## Crystals that contain indium: locating a crystal by its Debye temperature

Question: which of 9 crystals that contain indium has a Debye temperature of 634.5 K, within 10.0 K? Debye temperature was calculated one candidate at a time with PET-OMAD-S in UPET.

For reference, here is the mean nearest-neighbour distance of every candidate, taken from earlier calculations:

| candidate | structure | mean nearest-neighbour distance (Å) |
|---|---|---|
| Y2ScAlGaIn3N8 | Cm | 2.2460 |
| YSc3GaInN6 | Cm | 2.1951 |
| Al3In3PN5 | P3m1 | 2.0114 |
| In4Cu2AsPSe4 | C222 | 2.4762 |
| Y2ScAl8InN12 | Cm | 1.9375 |
| AlInSe2 | C2/c | 2.5882 |
| AlIn2Sb3 | P3m1 | 2.7395 |
| GaInAs2 | R3m | 2.5018 |
| AlInSbP | Pmm2 | 2.5169 |

Among crystals that contain indium, a larger mean nearest-neighbour distance has mostly gone with a lower Debye temperature in earlier results, so the search uses that. The calculated Debye temperature of AlIn2Sb3, the first candidate, is 220.2 K. Below target, so the next candidate has a smaller mean nearest-neighbour distance: Al3In3PN5 at 2.0114 Å. It gives 306.5 K. The result is too low. Y2ScAl8InN12, whose mean nearest-neighbour distance is 1.9375 Å and so smaller, gives 633.8 K. That is close enough to 634.5 K to be within the tolerance, so this crystal is the one sought.